The question is which pressure brings the volume per atom of KNaH4N2 (Pm) to 10.760 Å³ within 0.100 Å³. I calculate this with PET-OMat-S in UPET. The available settings are 0, 1.5, 3 and 4.5 GPa, and I have no runs between them.

The first run, at 0 GPa, gives 12.653 Å³.

So far the result is too high, and pressure lowers the volume per atom. I therefore tried 3 GPa next and got 10.776 Å³.

This is within the tolerance, so I stopped after two runs.